### Finding the strain along [010] under uniaxial stress that gives Fe4Co3Pt (Cmmm) a chosen uniaxial stress

For Fe4Co3Pt (Cmmm), the aim is a uniaxial stress of -1.51 GPa, within 0.20 GPa. The strain along [010] under uniaxial stress is varied, and each setting is calculated with MACE-MPA-0 in MACE 0.3.16. The accessible settings are limited to -2, -1, +1 and +2 %.

The search begins at +1 %, which yields 0.91 GPa. So far the value is too high. The relevant fact is that more stretching needs more tensile stress. Accordingly, -2 % is tried next. Its result is -2.27 GPa. Fitting a straight line through the last two runs suggests about -1.3 %. At -1 %, the nearest available setting, the value is -1.07 GPa. A linear interpolation between the results for -2 % and -1 % reaches the target of -1.51 GPa at about -1.4 %. That point lies between two available settings. Neither of them meets the tolerance. The closest result is -1.07 GPa, for -1 %.